**Searching crystals that contain cadmium for a target band gap**

The aim is a band gap of 0.56 eV, within 0.05 eV, among 10 crystals that contain cadmium. Each candidate gets its own PBE calculation in VASP.

From earlier runs, the formation energy of each candidate is as follows.

```
candidate      structure  formation energy (eV/atom)
CdSnSe2           P4/mmm                       -0.45
Mg3Cd5Te8           Amm2                       -0.61
Zn2BeCdTe2Se2       Cmm2                       -0.51
CdPbSeS           P6_3mc                       -0.49
Ca3CdC4O12           P-1                       -2.06
SrCd2Sb2           P-3m1                       -0.51
Cd2HgSe3            P3m1                       -0.48
MgCd2HgS4           Amm2                       -0.70
CdS            NiAs type                       -0.46
Cd4Se3S            Pm-3m                       -0.47
```

Among crystals that contain cadmium, a higher formation energy has mostly gone with a smaller band gap in earlier results, so the choice is made with that in mind. The search starts with Mg3Cd5Te8, whose band gap comes out at 1.15 eV. Too high. Next is CdS, which has a higher formation energy (-0.46 eV/atom), giving 0.53 eV. Found it. This crystal meets the tolerance after two runs.